## Screening point defects in crystals that contain cobalt for a target substitution energy

The search covers 13 point defects in crystals that contain cobalt for a substitution energy of 1.11 eV, within 0.10 eV. Each candidate is run separately with PBEsol in VASP 6.6.1. Earlier calculations already provide the changes in volume per atom of the candidates, shown here:

```
candidate   crystal structure                      defect  change in volume (%)
CoSnO2                   R-3m  Sb-doped, cell of 28 atoms                 0.328
Co4Si3Ge                   R3  Ni-doped, cell of 32 atoms                 0.248
CoGe                    P2_13  Sn-doped, cell of 32 atoms                 1.811
LaCo2Ge2               I4/mmm  Gd-doped, cell of 25 atoms                -1.401
Co3Mo                P6_3/mmc  Mn-doped, cell of 24 atoms                -1.295
CoNiSi           half-Heusler  Ge-doped, cell of 24 atoms                 0.814
CoNi3Si8               I4/mmm  As-doped, cell of 24 atoms                 2.055
ZrCoNiSi2               I-4m2  Hf-doped, cell of 25 atoms                -0.296
MgCo2S4                spinel   P-doped, cell of 28 atoms                 0.282
CoNi3Si2               Pmc2_1  Sb-doped, cell of 24 atoms                 3.676
Al4Co2NiIr             P4/mmm  Zn-doped, cell of 32 atoms                 1.278
Ba2CoWO6                Fm-3m  Mg-doped, cell of 40 atoms                 0.505
Cr2CoO4                spinel  Ga-doped, cell of 28 atoms                -0.122
```

Earlier results for point defects in crystals that contain cobalt show that a larger change in volume per atom mostly goes with a higher substitution energy, which guides the choice.

The first candidate, Ga-doped Cr2CoO4, gives -2.12 eV. Since the result falls short of the target, the next candidate is chosen with a larger change in volume per atom. This is As-doped CoNi3Si8, with a change in volume per atom of 2.055 %, and its calculation yields 1.09 eV. This crystal is the one the search was looking for.